Our aim is to tune the strain along [001] under uniaxial stress until the maximum zone-centre phonon frequency without LO shift of LiZnFe2As2 (P4mm) equals 375 cm⁻¹ within 2 cm⁻¹, with every step computed using PBE in the unnamed plane-wave code. A run is possible at each of -1, 0, +1 and +2 %, and these are the only settings we can use.

The search opens with a run at 0 %, and the result is 397 cm⁻¹.

So far the value is above the target. To learn which way to go, we make a second run at +1 %, and it returns 385 cm⁻¹.

A linear estimate from the last two runs places the target at roughly +1.8 %, so the next run is at the nearest available setting, +2 %. It gives 374 cm⁻¹.

This lies within the tolerance of the target, so the search ends here.

For reference, every run discussed so far is collected in the following table, in the order in which it was carried out.

| strain (%) | max. phonon at Γ, no LO shift (cm⁻¹) |
|---|---|
| 0 | 397 |
| 1 | 385 |
| 2 | 374 |